Target: an electron affinity of 4.218 eV, within 0.100 eV. Candidates: 12 films with (100) faces that contain phosphorus. I calculate them one by one with r2SCAN, in the unnamed code. The mean nearest-neighbour distance of every candidate is already known from earlier calculations. I list them here.

```
candidate,crystal structure,film,mean nearest-neighbour distance (Å)
RhP2(100),P2_1/c,15.8 Å,2.230
Ca4P2O(100),I4/mmm,9.0 Å,2.523
Cd2SiSnP4(100),I-4,14.4 Å,2.361
Ba2Sr2P2O(100),I4/mmm,12.1 Å,2.766
Al4GaP5(100),Imm2,7.8 Å,2.329
ThAgPO(100),P4/nmm,9.9 Å,2.438
Ga5AsP3N(100),Imm2,7.5 Å,2.220
AlGa4As3P2(100),I-4m2,5.9 Å,2.386
Ga6Sb2AsP3(100),C2,12.3 Å,2.411
CoP2(100),P2_1/c,10.1 Å,2.170
Al5As2P3(100),Imm2,7.9 Å,2.352
In5Sb2P3(100),Imm2,8.6 Å,2.594
```

Previous results for films with (100) faces that contain phosphorus link mean nearest-neighbour distance and electron affinity. Those with a larger mean nearest-neighbour distance mostly have a smaller electron affinity, and I choose on that basis.

1. First candidate: CoP2(100). Result: 5.180 eV.
2. The result is above the target, so the next pick has a larger mean nearest-neighbour distance. That is Al4GaP5(100), with 2.329 Å, and it gives 4.185 eV.

That matches 4.218 eV, so the search ends here.